For Na5InS4 (P2_1/m) we are looking for the share of S replaced by Se that gives a mean nearest-neighbour distance of 2.70 Å, with a tolerance of 0.01 Å. The calculations use vdW-DF-cx in SIESTA. The settings we can run are 0, 37.5, 50, 87.5 and 100 %, and those are the only ones available to us.

First we try 37.5 %. The result is 2.68 Å. The result is too low, and we need a second point to know which way to move. At 0 % we get 2.66 Å. From the last two runs, a linear estimate says about 75 %. We go to 87.5 %, as close as we can get, and the result is 2.75 Å. Now the target is bracketed by 37.5 % and 87.5 %. The next run is at 50 %, in between, and it gives 2.70 Å. That is within the tolerance of the target, so the search ends here.

Every run mentioned so far appears in the table below, earliest first.

```json
[
  {"share replaced (%)": 37.5, "mean nearest-neighbour distance (Å)": 2.68},
  {"share replaced (%)": 0, "mean nearest-neighbour distance (Å)": 2.66},
  {"share replaced (%)": 87.5, "mean nearest-neighbour distance (Å)": 2.75},
  {"share replaced (%)": 50, "mean nearest-neighbour distance (Å)": 2.70}
]
```